### Search over strain along [001] under uniaxial stress for a target volume per atom of Zr3HfO8 (I-42m)

Goal: a volume per atom of 11.605 Å³ (tolerance 0.007 Å³) for Zr3HfO8 (I-42m), by adjusting the strain along [001] under uniaxial stress. Method: PBE in VASP. I can only run calculations at the following settings: 0, +0.5, +1 and +1.5 %.

At +0.5 %, the first result was 11.514 Å³. At this point the result is too low. I know that stretching a crystal usually gives it more volume, so the next setting to try is +1.5 %. It gave 11.608 Å³.

The result lies within the tolerance of the target, so no further runs are needed. The exact target of 11.605 Å³ corresponds to roughly +1.468 %, interpolated between the runs.